The aim is to find the strain along [100] under uniaxial stress at which the volume per atom of Al8Ni5Cu2Ir (Cmmm) reaches 12.532 Å³, within 0.005 Å³. This is determined by calculations with PET-OMat-S in UPET 0.3.1. The set of admissible settings is restricted to -2.4, -1.2, 0, +1.2 and +2.4 %.

The search begins at -2.4 %, where the result is 12.508 Å³. At this stage the result is too low. It is known that stretching a crystal usually gives it more volume. The search therefore moves to 0 %, where the calculated value is 12.558 Å³.

A straight line through the last two runs reaches the target at about -1.2 %. The nearest available setting is -1.2 %, which gives 12.534 Å³. The result matches the target within the tolerance, and the workflow stops after three runs.